At which strain along [111] under uniaxial stress does the band gap of MgSe (rock salt) come to 2.45 eV? The tolerance is 0.01 eV. Runs are done with r2SCAN in VASP. The choice is limited to -3, -2, -1 and 0 %. Runs at other settings are not possible.

The first run is at -2 %. It gives 2.30 eV. This is too low. One run does not show which way to go, so a second run is made at -1 %. It gives 2.38 eV. Drawing a straight line through the two latest runs points to about -0.1 %. So the next run is at 0 %, which gives 2.45 eV. The value is within the tolerance. The target was 2.45 eV. Runs made: three runs.